We search for the biaxial strain in the (010) plane that brings the maximum atomic spin moment of AlCo (Cm) to 0.360 μB ± 0.020 μB, using PBEsol in GPAW. No settings other than -2, -1, 0, +1 and +2 % can be run.

The search begins at +2 %, with a result of 0.702 μB. Since the first run, at the extreme setting, came out too high, the search can only move in one direction. 0 % comes next and gives 0.492 μB. The last two runs, joined by a straight line, point to about −1.3 %. At −1 %, the nearest setting available, the result is 0.422 μB. A linear estimate from the last two points gives about −1.9 %. The closest setting available, −2 %, gives 0.353 μB. The tolerance is met, and the search concludes.